### Screening films with (10-10) faces that contain nitrogen by minimum direct gap

I searched 14 films with (10-10) faces that contain nitrogen for a minimum direct gap of 1.7 eV, allowing 0.1 eV either way, calculating one candidate at a time with PBEsol in VASP.

From earlier calculations I already have the mean nearest-neighbour distance of every candidate. They are listed here:

```
candidate             crystal structure                     film  mean nearest-neighbour distance (Å)
Li3N(10-10)                      P6/mmm                   15.6 Å                               2.0047
ScGaN2(10-10)                      R-3m                    3.6 Å                               1.9722
AlIn5N6(10-10)                     P31m                   10.4 Å                               2.0222
AlIn3N4(10-10)                        –  12 Å, Al at the surface                               2.0196
Al2GaB3N6(10-10)                   P31m                    8.6 Å                               1.5965
Sc2Al3InN6(10-10)                  P31m                    9.8 Å                               1.9133
InN(10-10)                            –  12 Å, In at the surface                               2.1097
Sc4Al2Ga3N9(10-10)                    –   8 Å, Al at the surface                               1.9595
Ga3P2N(10-10)                         –   10 Å, N at the surface                               2.1275
Al2InN3(10-10)                        –   8 Å, In at the surface                               1.9001
Al2Ga3SbAs3N3(10-10)               P31m                   15.4 Å                               2.1195
GaN(10-10)                     wurtzite                    8.3 Å                               1.8722
AlGa5N6(10-10)                     P31m                    9.5 Å                               1.8841
ScAl3In2N6(10-10)                  P31m                    9.8 Å                               1.9145
```

I chose candidates using a trend from earlier results for films with (10-10) faces that contain nitrogen. Within this group, a larger mean nearest-neighbour distance is mostly accompanied by a smaller minimum direct gap.

I calculated Sc2Al3InN6(10-10) first. The result was 2.1 eV. The result was above the target, so the next run was ScGaN2(10-10), with its larger mean nearest-neighbour distance of 1.9722 Å. It gave 1.3 eV. Following a straight line through the last two results leads to a mean nearest-neighbour distance of about 1.9427 Å. I ran Sc4Al2Ga3N9(10-10), the nearest remaining candidate at 1.9595 Å, and obtained 0.7 eV. The result for Sc4Al2Ga3N9(10-10) moved away from the target, against the rule of thumb, so the mean nearest-neighbour distance is not all that counts here. I carried on with the search regardless. To bring the value up, I turned to a crystal with a smaller mean nearest-neighbour distance. That was ScAl3In2N6(10-10), at 1.9145 Å, which gave 1.7 eV. This crystal is the one I was looking for, so the search ends here.